**Band gap across crystals of three elements: finding a suitable candidate**

Target: a band gap of 3.54 eV, within 0.10 eV. Candidates: 10 crystals of three elements. Method: HSE06 in VASP 6.6.1, one crystal per run. Structural relaxation was done separately, with r2SCAN, ahead of the calculations reported here.

The table below gives the known mean atomic mass of each candidate.

| candidate | structure | mean atomic mass (u) |
|---|---|---|
| HfWO4 | P4/nmm | 71 |
| Ga4SbAs3 | P6_3mc | 78 |
| Ag3SbTe4 | C2/m | 119 |
| In4BiSb3 | P-43m | 129 |
| Ta2PdO6 | P-42_1m | 63 |
| Si7GeC8 | F-43m | 23 |
| InAlN2 | Pmc2_1 | 42 |
| RbNiCl3 | P6_3/mmc | 50 |
| ZrRhAs | half-Heusler | 90 |
| V2ZnO6 | C2/m | 29 |

In earlier results for crystals of three elements, candidates with a higher mean atomic mass mostly showed a smaller band gap. That trend guides the selection here. We start with Ag3SbTe4. It gives 0.00 eV. The result falls short, so we pick V2ZnO6, with a lower mean atomic mass of 29 u. Its result is 3.58 eV. This is close enough to the target, and the search among the candidates ends here after two runs.